Screening of crystals of space group Pmmm that contain platinum by maximum atomic spin moment

Using PBE in FLEUR, the maximum atomic spin moment of 9 crystals of space group Pmmm that contain platinum is calculated one candidate at a time until one lies within 0.070 μB of 2.724 μB. All calculations start from structures relaxed with PBEsol. The table below lists the density of states near the Fermi level of each candidate from earlier calculations.

| candidate | DOS within 0.2 eV of the Fermi level (states/eV per atom) |
|---|---|
| AlCoNiPt | 1.011 |
| Co2NiPt | 1.071 |
| FeNiPdPt | 0.828 |
| FePd2Pt | 0.925 |
| Fe2Ni3Pt3 | 0.841 |
| Mn2FePt | 1.410 |
| MnCoNi5Pt | 1.280 |
| FeCo2Pt | 0.973 |
| Fe2CoPt | 1.049 |

For crystals of space group Pmmm that contain platinum, earlier results indicate that the maximum atomic spin moment is mostly smaller where the density of states near the Fermi level is higher. The choice of candidates follows this.

1. The search begins with Mn2FePt. Its maximum atomic spin moment is 0.000 μB.
2. Being below the target, this calls for a lower density of states near the Fermi level. FePd2Pt, at 0.925 states/eV per atom, gives 3.145 μB.
3. From a straight line through the two latest results, the target corresponds to a density of states near the Fermi level of roughly 0.990 states/eV per atom. Among the remaining crystals, FeCo2Pt (0.973 states/eV per atom) is closest. Its result is 2.675 μB.

The crystal matches the target value 2.724 μB within the tolerance, which ends the search.